The question here is the strain along [1-100] under uniaxial stress at which TaNbC2 (R-3m) attains a density of 11.383 g/cm³, within 0.006 g/cm³, and it is answered by calculations with PBEsol in VASP. Runs could be performed at -2.25, -1.5, -0.75 and 0 % and at no other settings.

The first run, at 0 %, gives 11.254 g/cm³. Here the value was too low, and stretching a crystal usually lowers its density. The next setting chosen on that basis was -1.5 %, giving 11.339 g/cm³. On a straight line through the two latest results, the target falls at about -2.28 %, and the run at -2.25 %, the nearest available setting, gives 11.381 g/cm³. That result is within the tolerance, and no further runs were needed.